Task: find the share of Sb replaced by Ge at which the lattice parameter c of AlGa2InSb4 (Pmm2) reaches 12.5119 Å, within 0.0080 Å. Calculations with PBEsol in the unnamed code. Runs are available only at 0, 6.25, 12.5 and 25 %.

Initial setting 0 %, result 12.4319 Å. Result of the first run is below the target. That run already sat at the limit of the range, so the search can only move one way. 12.5 % gives 12.5119 Å. This is within the tolerance around the target of 12.5119 Å, so the search ends here after two runs.